This memo records a search for the biaxial strain in the (0001) plane at which VSnS4 (P3m1) reaches a volume per atom of 18.97 Å³, give or take 0.04 Å³. All runs use MACE-MPA-0+D3(BJ) in MACE. For this check, calculations are possible at -2.25, -1.5, -0.75 and 0 % only, and I cannot add intermediate settings.

A first calculation at 0 % yields 19.67 Å³. It is known that stretching a crystal usually gives it more volume. The value I have is too high, so I stepped to -0.75 % on the appropriate side and obtained 19.43 Å³. From the last two runs, a linear estimate points to about -2.19 %, so I chose -2.25 % as the nearest available setting. It gives 18.95 Å³. This is close enough to the target of 18.97 Å³, and the search ends after three runs.